**Which pressure gives the lattice parameter a we want for Pb2NCl (R-3m)**

Goal: find the pressure that brings the lattice parameter a of Pb2NCl (R-3m) to 3.78 Å, give or take 0.01 Å. Method: PBE, code: VASP. Only 0, 1, 2 and 3 GPa are available as settings for a run.

At 0 GPa the result is 3.81 Å.

Our last value was too high, and since pressure usually shortens the lattice parameters, we know where to look next. The run at 1 GPa gives 3.78 Å. This is within the tolerance, and the search is complete after two runs.